Here the task is to find, among 13 crystals of space group P3m1, a crystal with a minimum optical phonon frequency of 52 cm⁻¹, within 3 cm⁻¹. The minimum optical phonon frequency is calculated in VASP 6.6.1 with r2SCAN, candidate by candidate. From earlier calculations, the mean nearest-neighbour distances of the candidates are as follows.

```
candidate   mean nearest-neighbour distance (Å)
YScInN3                                    2.32
CdHg2Te2Se                                 2.76
AlIn3SbAs3                                 2.63
AlGaInAs3                                  2.48
AlGa2As3                                   2.45
InAgSe2                                    2.58
MoSiC2                                     1.93
Mg2SeS                                     2.48
Ga2SbAs                                    2.51
AlGa2Sb3                                   2.66
Ga3AlAs4                                   2.45
Mg2TeS                                     2.54
Cd3TeS2                                    2.59
```

Among crystals of space group P3m1, a larger mean nearest-neighbour distance has mostly gone together with a lower minimum optical phonon frequency in earlier results, and the choice of candidates follows this trend. Cd3TeS2 is taken first, with a result of 28 cm⁻¹. The value falls short of the target, so the search moves to a smaller mean nearest-neighbour distance, taking AlGaInAs3 (2.48 Å). Its result is 50 cm⁻¹. The result agrees with 52 cm⁻¹ within the tolerance, which identifies this crystal as the one sought.